# Which biaxial strain in the (11-20) plane gives In2SbAs (R3m) the wanted strain normal to the plane

The task for In2SbAs (R3m) is to find the biaxial strain in the (11-20) plane that brings its strain normal to the plane to -0.6 %, within 0.1 %, using LDA calculations in SIESTA 5.4.2. Only -1.6, -0.8, +0.8 and +1.6 % are available as settings for the runs.

A first run is made at -1.6 % and gives 1.3 %.

With the value too high and the fact that a crystal that is stretched in a plane usually gets thinner across it, -0.8 % is the next setting to run. It yields 0.6 %.

A straight line through the last two runs reaches the target near +0.57 %. The nearest available setting is +0.8 %, which gives -0.6 %.

Close enough to -0.6 %. Done after three runs.

Every run mentioned above appears in the table below, in run order.

| strain (%) | normal strain (%) |
|---|---|
| -1.6 | 1.3 |
| -0.8 | 0.6 |
| 0.8 | -0.6 |